Finding the isotropic strain that gives CaSe (rock salt) a chosen volume per atom

Calculations with PBE in the unnamed code are used to find the isotropic strain at which the volume per atom of CaSe (rock salt) comes to 27.74 Å³, within 0.20 Å³. The available runs cover -3, -2.5, -2, -1.5, -1, 0, +0.5, +1.5, +2, +2.5 and +3 % and nothing in between.

The first run, at 0 %, gives 26.44 Å³. So far the result is too low, and a stretched lattice has more volume per atom. That points the search toward +2 %, where the value becomes 28.05 Å³. A linear estimate based on the last two runs lands at about +1.61 %, so the next run uses +1.5 %, the nearest available setting. It gives 27.64 Å³. This lies close enough to the target to end the search.